# Matching a target exciton binding energy within crystals that contain carbon

The task is to find, among 8 crystals that contain carbon, one with an exciton binding energy of 1.502 eV ± 0.080 eV. The candidates are calculated one after another with G0W0+BSE in VASP. The structures used here come from an earlier relaxation with r2SCAN. Values of refractive index at 589 nm with excitons, known from earlier calculations, are as follows for each candidate.

| candidate | refractive index at 589 nm, with excitons |
|---|---|
| CaMgC2O6 (R-3) | 1.68 |
| BaCN2 (R-3m) | 1.83 |
| MgCN2 (R-3m) | 1.81 |
| Zr2CN4 (P-3m1) | 2.71 |
| CaCdC2O6 (R-3) | 1.78 |
| CuBC4N4 (P-43m) | 1.91 |
| CaZnC2O6 (R-3) | 1.76 |
| Hf2CN4 (P-3m1) | 2.54 |

For crystals that contain carbon, earlier results suggest that a higher refractive index at 589 nm with excitons usually comes with a smaller exciton binding energy, so the choice follows that trend. We start with Hf2CN4, which gives 0.347 eV. This is too low, so a crystal with a lower refractive index at 589 nm with excitons is taken next: CuBC4N4, with 1.91. It gives 1.561 eV. Its result lies within the tolerance, so this is the crystal that was looked for.